For LiAlSe2 (I-42d), we vary the share of Se replaced by Te until the maximum zone-centre vibration frequency matches 375.22 cm⁻¹ to within 2.00 cm⁻¹, calculated with PET-OMAD-S in UPET. Runs can be carried out only at 0, 25, 75 and 100 %, with no intermediate settings.

A first calculation at 75 % returns 354.28 cm⁻¹.

The value is too low. To learn which way to move, a second run at 25 % is made, giving 369.14 cm⁻¹.

A linear estimate from the last two points places the target near 5 %. We run the closest setting, 0 %, and obtain 374.89 cm⁻¹.

With 374.89 cm⁻¹ at 0 %, the target is reached. In total, three runs were needed.